At which biaxial strain in the (0001) plane does the volume per atom of MgPb2Se3 (P-3m1) reach 26.29 Å³, to within 0.06 Å³? Calculations with PBEsol in VASP 6.6.1 answer the question. The available runs cover -2.4, -1.2, 0, +1.2 and +2.4 % and nothing in between.

Starting from −2.4 %, the calculation gives 25.08 Å³. So far the result is too low, and stretching a crystal usually gives it more volume. That points the search toward 0 %, where the value becomes 25.72 Å³. Treating the change between the last two runs as linear, we expect the target near +2.1 %. The run at +2.4 %, the nearest available, gives 26.32 Å³. This lies close enough to the target to end the search.